For WSeS (P-6m2), the minimum direct gap should be 1.39 eV, within 0.03 eV. Which biaxial strain in the (0001) plane gives this? GFN1-xTB calculations in tblite 0.8.0 are used to find out. The choice of setting is limited to -3, -2, -1 and 0 %.

We begin at 0 % and get 1.26 eV. Run one used an end setting and came out too low. That leaves settings on one side only. Next is −1 %, which gives 1.41 eV. This is within the tolerance. The search ends.